**Finding the biaxial strain in the (001) plane that gives SnPbSeS (Pmm2) a target minimum optical phonon frequency**

Target: a minimum optical phonon frequency of 44.3 cm⁻¹ ± 0.2 cm⁻¹ for SnPbSeS (Pmm2). The setting varied is biaxial strain in the (001) plane, and each run is a PBE calculation in VASP 6.6.1. The available settings are limited to -2.25, -1.5, -0.75 and 0 %.

The search begins at 0 %, which yields 22.8 cm⁻¹. An undershoot at the very first run, which used the outermost setting, leaves a single direction open. Moving one step in that direction, to −1.5 %, gives 43.9 cm⁻¹.

Still short of the target, though heading the right way. Continuing to −2.25 % gives 44.4 cm⁻¹. That lies close enough to 44.3 cm⁻¹, and the search stops after three runs.